### Biaxial strain in the (001) plane as a control on the density of BaPtSi3 (I4mm)

We search for the biaxial strain in the (001) plane that brings the density of BaPtSi3 (I4mm) to 7.330 g/cm³ within 0.020 g/cm³, using revTPSS in VASP 6.6.1. Runs are available at -4.5, -3, -1.5 and 0 % and at no other setting.

At 0 %, the first calculation yields 7.203 g/cm³. The value so far is too low. Since stretching a crystal usually lowers its density, the search moves to -1.5 %, which gives 7.343 g/cm³. This falls inside the tolerance, and no further run is needed. Interpolation between the calculated points gives about -1.36 % for exactly 7.330 g/cm³.